Among 11 films with (100) faces, we look for one whose ionisation energy is 7.65 eV, give or take 0.20 eV, using PBE in GPAW to calculate one candidate after another.

From earlier calculations, the mean nearest-neighbour distance of each candidate is already known:

| candidate | crystal structure | film | mean nearest-neighbour distance (Å) |
|---|---|---|---|
| AlIn2Sb3(100) | I-4m2 | 4.6 Å | 2.7407 |
| GaInTeSe(100) | C2 | 8.4 Å | 2.6427 |
| GaAlAs2(100) | C2 | 14.2 Å | 2.4736 |
| AlGa4As5(100) | I-4 | 18.2 Å | 2.5036 |
| CaTa2O6(100) | P4_2/mnm | 9.8 Å | 1.9675 |
| Zn3Te2S(100) | I-4m2 | 6.3 Å | 2.4781 |
| CO2(100) | P4_12_12 | 6.1 Å | 1.2912 |
| GaTlTeSe(100) | P4/mbm | 4.2 Å | 2.7228 |
| CsLiBr2(100) | P4/nmm | 15.7 Å | 2.8231 |
| In2SeS2(100) | C2 | 14.8 Å | 2.5705 |
| KAlF4(100) | I-4m2 | 7.3 Å | 1.8757 |

Within films with (100) faces, earlier results link a larger mean nearest-neighbour distance to a lower ionisation energy in most cases. That link steers the choice. We begin with Zn3Te2S(100). Its ionisation energy comes out as 5.22 eV. The value is below the target, so the next choice is KAlF4(100), with a smaller mean nearest-neighbour distance of 1.8757 Å, and it gives 9.07 eV. If the last two results are joined by a straight line, the target falls at a mean nearest-neighbour distance of roughly 2.0979 Å. Of the remaining crystals, CaTa2O6(100) (1.9675 Å) is nearest, and it yields 7.53 eV. This crystal meets the target, and the search stops here.